Among 9 crystals of space group C2/m that contain oxygen, we seek a formation energy of -1.22 eV/atom, within 0.09 eV/atom. Each trial is one PBE+D3 calculation in CP2K. Start from mean nearest-neighbour distance, known for each candidate from earlier calculations.

```
candidate  mean nearest-neighbour distance (Å)
Al2O3                                     1.79
CdSnO3                                    2.10
Lu2AlGaO6                                 1.99
Bi4PBrO4                                  2.44
Bi4PIO4                                   2.45
Bi4PClO4                                  2.43
ZnSnO3                                    2.00
Cd2As2O7                                  1.81
La2LuAlO6                                 2.05
```

Earlier results for crystals of space group C2/m that contain oxygen show mean nearest-neighbour distance and formation energy mostly rising together: a larger mean nearest-neighbour distance, a higher formation energy. The next candidate is chosen accordingly.

1. The first candidate is Bi4PIO4, with a formation energy of -0.71 eV/atom.
2. The result is above the target, so we move to a smaller mean nearest-neighbour distance and take Bi4PClO4, at 2.43 Å. Result: -0.79 eV/atom.
3. To bring the value down, we choose a smaller mean nearest-neighbour distance. CdSnO3 has 2.10 Å and gives -1.30 eV/atom.

Its value matches -1.22 eV/atom within the tolerance, so this is the crystal looked for.